For LiMnPO4 (Pnma), the mean nearest-neighbour distance should reach 1.7097 Å, within 0.0010 Å. The biaxial strain in the (001) plane needed is found with PBE in VASP. Calculations are available only at -2.4, -1.2, 0, +1.2 and +2.4 %.

The first run, at 0 %, gives 1.7203 Å. So far the result is too high, and stretching a crystal usually moves its atoms apart. The search therefore continues with -1.2 %, giving 1.7145 Å. A straight line through the last two runs reaches the target at about -2.2 %. The nearest available setting, -2.4 %, gives 1.7092 Å. That lies close enough to the target of 1.7097 Å, and the search stops here.